## Search for a wanted maximum zone-centre phonon frequency without LO shift among crystals of four elements

Which of 13 crystals of four elements has a maximum zone-centre phonon frequency without LO shift of 439.76 cm⁻¹, within 20.00 cm⁻¹? To answer this, the maximum zone-centre phonon frequency without LO shift is calculated with PBEsol in VASP 6.6.1 for one candidate after another.

Previous calculations provide the bulk modulus for all candidates, summarised here.

| candidate | structure | bulk modulus (GPa) |
|---|---|---|
| Al2GaInN4 | P2/m | 228 |
| LiMgPtSn | F-43m | 98 |
| BaHf2SnO6 | Pmm2 | 154 |
| Y2ScGaN4 | P-42m | 132 |
| ZnPbAsP | P3m1 | 56 |
| HfTiW2O8 | Cmmm | 263 |
| Zn2Cd4Te5Se | Pmm2 | 46 |
| NaCo2AgO4 | C2/m | 159 |
| CaMgAsBr | Pmm2 | 22 |
| Sc2AlInO6 | R3 | 190 |
| LiGaCdPt | F-43m | 110 |
| Cd2SiSnP4 | I-4 | 73 |
| Al4SbAs2P | Pmm2 | 70 |

For crystals of four elements, earlier results indicate that the maximum zone-centre phonon frequency without LO shift is mostly higher where the bulk modulus is higher. The choice of candidates follows this trend.

Starting with Al4SbAs2P, the calculated maximum zone-centre phonon frequency without LO shift is 412.59 cm⁻¹. This is too low, so the next candidate has a higher bulk modulus: Cd2SiSnP4, whose bulk modulus is 73 GPa. It gives 453.24 cm⁻¹. This crystal meets the requirement, and the search ends here.